# The density of NbZn2BiN4 (Pm) as a function of biaxial strain in the (010) plane: work so far

The question for NbZn2BiN4 (Pm) is at which biaxial strain in the (010) plane its density reaches 7.92 g/cm³, within 0.02 g/cm³. We answer it with PET-OMAD-S calculations in UPET 0.3.1. We can run the calculation at -1.5, -0.75, 0, +0.75 and +1.5 %, but not at settings between these values.

A first run at 0 % yields 7.76 g/cm³. Our current value was too low. Physics helps here: stretching a crystal usually lowers its density. That fixes the side of the next setting, -0.75 %, and the run there gave 7.84 g/cm³.

Drawing a straight line through the last two results puts the target at roughly -1.50 %. The next run was therefore at -1.5 %, the nearest available setting, and gives 7.92 g/cm³. The target is met at -1.5 % with 7.92 g/cm³. In total the search needed three runs.